Tuning the mean nearest-neighbour distance of Zr3NbC4 (R-3m) by strain along [1-100] under uniaxial stress

The question here concerns Zr3NbC4 (R-3m): for what strain along [1-100] under uniaxial stress is its mean nearest-neighbour distance equal to 2.3191 Å, within 0.0001 Å? I address it with SevenNet-0, as implemented in SevenNet. Calculations are available only at the following settings: -1.2, 0, +1.2 and +2.4 %.

A first calculation at 0 % yields 2.3183 Å. It is known that stretching a crystal usually moves its atoms apart. With the current value too low, this points me towards +1.2 %, where the result is 2.3188 Å. A straight line through the last two runs reaches the target at about +1.9 %. The nearest available setting is +2.4 %, and there I obtain 2.3191 Å. This meets the target of 2.3191 Å within the tolerance, which concludes the search.